## Finding the biaxial strain in the (001) plane at which Mn6GaInC2 (P4/mmm) reaches a target net spin moment per atom

Target: a net spin moment per atom of 0.948 μB (tolerance 0.001 μB) for Mn6GaInC2 (P4/mmm), to be reached by adjusting the biaxial strain in the (001) plane. Method PBE, code GPAW. Calculations are limited to -3, -1.5, 0, +1.5 and +3 %.

A first calculation at 0 % yields 0.957 μB.

Too high. To find the direction, a second run follows at +1.5 %, giving 0.982 μB.

The direction was wrong. Going to the other side, at -3 %, gives 0.948 μB.

That meets the target of 0.948 μB. Search complete.